## Finding a crystal with the right effective electron mass among crystals that contain phosphorus

We have 10 crystals that contain phosphorus, and we want the one whose effective electron mass comes to 0.056 mₑ, give or take 0.010 mₑ. Each candidate gets its own PBE calculation in GPAW with local orbitals. The crystal structures were relaxed beforehand with PBEsol, and these calculations start from those structures. From earlier calculations, we already know the band gap of each candidate:

```
candidate          band gap (eV)
Ga2In2AsP3 (Pm)            0.322
BP (zinc blende)           1.360
GaBP2 (P-4m2)              0.474
Al2In2AsP3 (Pm)            1.059
Al4AsP3 (P-4m2)            1.407
AgPN2 (I-42d)              2.062
AlP (zinc blende)          1.612
Al3In2P5 (Imm2)            1.303
AlGaBP3 (P3m1)             0.957
Ga2In2SbP3 (Fmm2)          0.411
```

Among crystals that contain phosphorus, earlier results show that a larger band gap mostly comes with a larger effective electron mass. This guides which candidate we try next.

We begin with Al3In2P5. The calculation gives 0.337 mₑ.

The result exceeds the target. The next choice, Ga2In2AsP3, has a smaller band gap of 0.322 eV and gives 0.057 mₑ.

That settles it: this is the crystal we were looking for, found after two runs.